This workflow searches for the share of Ti replaced by Hf that brings the lattice parameter c of Ti2N (rutile) to 3.0213 Å (tolerance 0.0030 Å). Each run is an r2SCAN+SOC calculation in the unnamed plane-wave code. Only the settings 0, 6.25, 12.5 and 25 % are available for runs in this workflow.

At 25 %, the initial run yields 3.0845 Å. The first run used a setting at the end of the available range, and its result was too high. Only settings on one side therefore remain, and the next to try is 6.25 %, which gives 3.0379 Å.

The last step went the right way but not far enough, so the next run is at 0 %. It gives 3.0228 Å. With this value inside the tolerance, the workflow finishes.